Screening crystals that contain manganese for a set value of net spin moment per atom

Which of 16 crystals that contain manganese has a net spin moment per atom of 1.85 μB, within 0.06 μB? We calculate the net spin moment per atom for one candidate at a time, with rSCAN in VASP. Before these calculations, all structures had been relaxed with PBEsol. For each candidate, the density of states near the Fermi level from earlier calculations is listed below.

```
candidate   structure  DOS within 0.2 eV of the Fermi level (states/eV per atom)
Mn3GaCo3Ge       P4mm                                                       0.80
Mn3Ni5          Im-3m                                                       0.73
MnFeCo2Ni4       Pmm2                                                       0.64
MnFe6CoNi2       P4mm                                                       0.68
Mn3Zn5Ag2      P4/mmm                                                       0.43
MnNi2Sn       Heusler                                                       0.50
Mn6InSnC2      P4/mmm                                                       0.66
Mn4AlGa3         Pmmm                                                       0.43
MnFe2Ni3       P4/mmm                                                       0.55
Mn5Cu3         I4/mmm                                                       0.59
Mn2PdPt         F-43m                                                       0.68
Mn2FePt         F-43m                                                       0.76
MnNi        CsCl type                                                       0.54
MnFePd6        P4/mmm                                                       0.63
MnNi2Si       Heusler                                                       0.52
SrMn2PbO6       Fm-3m                                                       0.18
```

Earlier results for crystals that contain manganese show that those with a higher density of states near the Fermi level mostly have a larger net spin moment per atom. This guides the choice. The first calculation, for Mn6InSnC2, gives 1.67 μB. The result is below the target, so the next candidate has a higher density of states near the Fermi level. Mn3Ni5, at 0.73 states/eV per atom, gives 1.82 μB. This crystal is therefore the one looked for. Search complete after two runs.